Search over biaxial strain in the (0001) plane for a target volume per atom of Sr2Zn5Ag5 (P6mm)

At which biaxial strain in the (0001) plane does Sr2Zn5Ag5 (P6mm) reach a volume per atom of 21.110 Å³, within 0.020 Å³? This is determined by calculations with PBE in GPAW. No runs are provided outside the set 0, +0.5, +1 and +1.5 %.

A first calculation at 0 % gives 20.744 Å³.

The current value is too low. Since stretching a crystal usually gives it more volume, the next setting is +1 %, which gives 21.014 Å³.

A straight line through the last two runs reaches the target at about +1.36 %. The nearest available setting is +1.5 %, which gives 21.120 Å³.

That lies within the tolerance, so no further runs are made.